### Matching a chosen band gap within crystals that contain bromine

Runs with LDA in Quantum ESPRESSO are made on 14 crystals that contain bromine, one candidate at a time, to find one with a band gap of 1.738 eV to within 0.100 eV.

For each candidate, the formation energy from previous calculations is listed below.

```
candidate     structure  formation energy (eV/atom)
CrAg3BrO4        P4/nmm                       -1.05
NaBrF            I4/mmm                       -1.93
Sr2IBr3           P-6m2                       -2.11
CsPbBr3            Pnma                       -1.56
Ca4SiIBr3         P-43m                       -1.36
Cs2Al2Br3F3         R3m                       -2.27
Cs2TiI5Br          I4mm                       -1.57
Mg2GePBr3        P4/mmm                       -1.00
Cs2TiBrCl5         I4mm                       -2.06
Cs2TiI2BrCl3         Cm                       -1.84
SiPb4IBr3         P-43m                       -0.17
LiAlPBr             R3m                       -0.31
Ca4GeBr4          P-43m                       -1.55
CsBrF            I4/mmm                       -2.11
```

For crystals that contain bromine, earlier data show a smaller band gap mostly accompanying a higher formation energy. That trend informs which candidate comes next.

We begin with Ca4GeBr4. Its band gap is calculated as 0.336 eV. That is too low, so a crystal with a lower formation energy is next: Cs2Al2Br3F3, whose formation energy is -2.27 eV/atom. It gives 2.446 eV. The last two results, joined by a straight line, point to a formation energy of about -2.03 eV/atom. Running Cs2TiBrCl5 (-2.06 eV/atom), the nearest remaining, gives 1.717 eV. This is the crystal we were looking for, so the search stops here.